The question here is which strain along [001] under uniaxial stress gives RuO2 (rutile) a c-axis Drude plasma energy of 3.697 eV, within 0.001 eV. We calculate the c-axis Drude plasma energy with PBEsol, using the unnamed plane-wave code. Our runs are limited to the settings -1, -0.5, 0, +0.5 and +1 %.

The first run, at 0 %, gives 3.674 eV. The value lies below the target. Since a single run does not tell us the direction, we try +0.5 % next and obtain 3.629 eV. The direction of the last step is wrong, so we go to the other side, to −0.5 %, where the result is 3.696 eV. This lies within the tolerance of the target, so the search ends after three runs.